Here the task is to find, among 10 crystals of space group I4mm, a crystal whose formation energy is -0.398 eV/atom, with a tolerance of 0.090 eV/atom. Each candidate is calculated separately with LDA, running SIESTA 5.4.2.

Earlier calculations give me the volume per atom for each candidate, as follows.

| candidate | volume per atom (Å³) |
|---|---|
| Bi3SbBr4O4 | 19.561 |
| In2AuBi2 | 25.058 |
| W3MoO12 | 13.632 |
| Cd4GeTe2S3 | 22.587 |
| TaVS5 | 30.255 |
| MgSnO2 | 16.854 |
| CdSnO2 | 17.742 |
| Sr3PbO4 | 16.006 |
| TaNbO5 | 18.482 |
| BaNi2AsP | 17.862 |

Within crystals of space group I4mm, earlier results point to a trend: the volume per atom and the formation energy mostly increase together. I choose the next candidate with this in mind.

My first choice is CdSnO2, with a result of -1.410 eV/atom. The result is too low. The next candidate should have a larger volume per atom, so I take Cd4GeTe2S3, with 22.587 Å³, and obtain -0.438 eV/atom. That is within the tolerance, so this is the crystal I was looking for.